The question is at which pressure the lattice parameter a of La (bcc) reaches 4.1599 Å, within 0.0090 Å. This is answered by calculations with r2SCAN in VASP. It should be kept in mind that calculations are possible at 0, 1, 2 and 4 GPa and at no other settings.

The initial run was done at 0 GPa and yields 4.2561 Å. The value so far is too high. Since pressure usually shortens the lattice parameters, the next run uses 1 GPa, which gives 4.2052 Å.

From a straight line through the two most recent results, the target should be met near 1.9 GPa. The run was made at 2 GPa, the nearest possible setting, giving 4.1571 Å. This falls within the tolerance, so the search is complete after three runs.